The question considered is which of 13 crystals of space group P-3m1 reaches a volume per atom of 27.71 Å³, with a tolerance of 0.70 Å³. The volume per atom is computed candidate by candidate, with optB86b-vdW in VASP 6.6.1.

The candidates and their known mean atomic mass are as follows.

```
candidate   mean atomic mass (u)
AlBP2                         25
SrSi2Sn2                      76
Hf3C2N                        96
AlBN2                         16
Y3Mg2Zn                       63
InAg3                        110
Ge2Sn                         88
SiC2                          17
CuPdSn2                      102
Ba3MgNb2O9                    51
AlBAs2                        47
ZrTa                         136
Sb2Se3                        96
```

In earlier results for crystals of space group P-3m1, the volume per atom was mostly larger when the mean atomic mass was higher. This tendency is used to select among the candidates.

The search starts with SrSi2Sn2, which gives 26.72 Å³. Too low, so the search moves to a higher mean atomic mass. Ge2Sn, with 88 u, gives 27.31 Å³. With this result the target of 27.71 Å³ is met within the tolerance, and this crystal is therefore the answer.